**Adjustment of strain along [100] under uniaxial stress to meet a band gap specification for SiGeO4 (Cmmm)**

To find the strain along [100] under uniaxial stress that brings the band gap of SiGeO4 (Cmmm) to 3.397 eV (within 0.009 eV), a series of r2SCAN calculations was run in GPAW. All geometries come from an earlier relaxation with PBE. Runs are available only at -2, -1, 0, +1 and +2 %.

At −1 %, the starting point, the result is 3.466 eV. Since the value is too high and the direction is not yet known, a second run was made at 0 %. It gives 3.421 eV. From the last two points, a linear estimate places the target at about +0.5 %. The run at +1 %, the closest setting, returns 3.377 eV. Result of the search: no setting found. The target, 3.397 eV, falls between the values for the neighbouring settings 0 % and +1 %, and neither is close enough. +1 % is nearer, at 3.377 eV. Interpolating linearly, the target would be reached at about +0.5 %.